A crystal with a given volume per atom among crystals of space group C2/m

Among 11 crystals of space group C2/m, we look for one with a volume per atom of 20.4 Å³, to within 0.7 Å³. Candidates are calculated one after another with PET-OMat-S+D3(BJ) in UPET 0.3.1. The table below lists the mean atomic mass of every candidate, known beforehand.

| candidate | mean atomic mass (u) |
|---|---|
| Sb2TeSeS | 96.4 |
| WMoSe4 | 99.3 |
| InAuBr4 | 105.2 |
| TaP2 | 81.0 |
| BiSeS | 106.7 |
| ScAl5N6 | 22.0 |
| Al2O3 | 20.4 |
| Ag2BiAsS4 | 78.5 |
| Ag2BiPS4 | 73.0 |
| AlGaO3 | 28.9 |
| TaAlO4 | 45.3 |

Earlier results for crystals of space group C2/m show that those with a higher mean atomic mass mostly have a larger volume per atom. This guides the choice of the next candidate. First comes Al2O3, whose volume per atom is 9.5 Å³. Too low, so we move to a higher mean atomic mass. For Ag2BiPS4, with 73.0 u, the result is 19.2 Å³. A straight line through the last two results puts the target at a mean atomic mass of about 79.5 u. Of the remaining candidates, Ag2BiAsS4 comes nearest, at 78.5 u, and gives 19.9 Å³. Its value matches the target of 20.4 Å³ within the tolerance, so this is the crystal we were looking for.